Which of the crystals that contain antimony has the wanted estimated Vickers hardness

Using PET-MAD-S 1.6+D3(BJ) in UPET 0.3.1, candidates among 14 crystals that contain antimony are calculated one by one until one has an estimated Vickers hardness within 0.10 GPa of 5.99 GPa. Earlier calculations give the following values of formation energy for the candidates.

```
candidate          formation energy (eV/atom)
Al4SbAs2P (Cm)                          −0.49
Ga2In3Sb5 (Cm)                          −0.20
In4SbAsP2 (P-4m2)                       −0.29
In2SbP (P-4m2)                          −0.23
Ga4SbAs2P (Cm)                          −0.37
Ga2InSbAs2 (P3m1)                       −0.27
Ga2In2Sb2AsP (P1)                       −0.28
Al5SbAs3P (R3m)                         −0.51
Al2Ga3InSb6 (Cm)                        −0.21
In7Sb4P3 (R3m)                          −0.22
Ga2In2Sb3P (C2)                         −0.23
Ga4SbAsP2 (I-4)                         −0.39
In4SbAs2P (Cm)                          −0.30
AlGa3Sb3As (R3m)                        −0.28
```

Among crystals that contain antimony, a higher formation energy has mostly gone with a lower estimated Vickers hardness in earlier results, so the search uses this as a guide.

Starting with Ga4SbAsP2, the result is 6.42 GPa. That is too high, so a crystal with a higher formation energy comes next: Ga4SbAs2P, with a formation energy of −0.37 eV/atom. It gives 6.03 GPa. That matches the target of 5.99 GPa, and the search stops after two runs.